Using PET-OMAD-S in UPET, we seek the pressure for which the density of Cs2PbF6 (Fm-3m) comes to 5.28 g/cm³, allowing a tolerance of 0.03 g/cm³. Only the settings 0, 0.5, 1 and 2 GPa were available for the calculations, and any answer must be drawn from them.

We begin at 0 GPa, which yields 4.94 g/cm³.

The value so far was too low. Because pressure raises the density, the next run used 0.5 GPa, which gave 5.12 g/cm³.

From the last two runs, a linear estimate puts the target at roughly 0.94 GPa. At 1 GPa, the closest setting available, the result is 5.28 g/cm³.

This meets the target of 5.28 g/cm³ within the tolerance, and the search stops.